Sought: the pressure at which the lattice parameter a of ZnPb2F6 (I4/mmm) reaches 3.9597 Å, within 0.0030 Å. This is answered by calculations with rVV10 in the unnamed plane-wave code. No settings other than 0, 2.5, 5 and 7.5 GPa are available for runs.

A first run at 5 GPa gives 3.9790 Å. So far the result is too high. It is known that pressure usually shortens the lattice parameters. The next setting was therefore 7.5 GPa, which gave 3.9611 Å. With this, the target of 3.9597 Å is matched within the tolerance. The search ends here.